**Finding the right biaxial strain in the (110) plane for the mean nearest-neighbour distance of Zr2SiGeO8 (I-4m2)**

The aim was a mean nearest-neighbour distance of 1.7675 Å for Zr2SiGeO8 (I-4m2), within 0.0006 Å, by adjusting the biaxial strain in the (110) plane. All runs were PBEsol calculations in the unnamed code. Bear in mind that the only settings available for runs are -1, 0, +1 and +2 %.

To begin with I did a run at 0 % and got 1.7633 Å.

Because stretching a crystal usually moves its atoms apart, a value that is too low tells you which side of the range to search. I therefore went to +1 % and got 1.7674 Å. That falls within the tolerance, so no further runs were needed.